Which of 9 crystals of space group I-4m2 that contain phosphorus has a minimum direct gap of 0.83 eV, within 0.06 eV? Candidates are run in turn with LAK in VASP.

The candidates and their volumes per atom, as obtained in earlier calculations, are listed here.

| candidate | volume per atom (Å³) |
|---|---|
| Al5AsP4 | 21.287 |
| Ga5AsP4 | 21.571 |
| In5As2P3 | 27.983 |
| Ga5As4P | 23.311 |
| Al3As2P | 22.569 |
| In2CuPSe2 | 26.194 |
| Al2In3P5 | 24.158 |
| Al5As2P3 | 21.824 |
| In5AsP4 | 27.311 |

For crystals of space group I-4m2 that contain phosphorus, earlier results link a larger volume per atom to a mostly smaller minimum direct gap. The next candidate is chosen on that basis.

In5AsP4 is calculated first and gives 1.07 eV.

This is too high, so a crystal with a larger volume per atom is next: In5As2P3, with 27.983 Å³. It gives 0.85 eV.

The value agrees with 0.83 eV within tolerance, which identifies this crystal as the one being searched for.